We sought the biaxial strain in the (10-10) plane at which the band gap of SiO2 (P6_222) reaches 5.48 eV, within 0.01 eV, using LDA calculations in SIESTA. Runs can be carried out only at -1, 0, +1 and +2 %, with no intermediate settings.

A first calculation at 0 % gives a value of 5.63 eV. This exceeds the target, so a second run at +2 % was needed to see which way to proceed, and it gives 5.48 eV. The result lies close enough to 5.48 eV to fall within the tolerance, and no further runs are needed.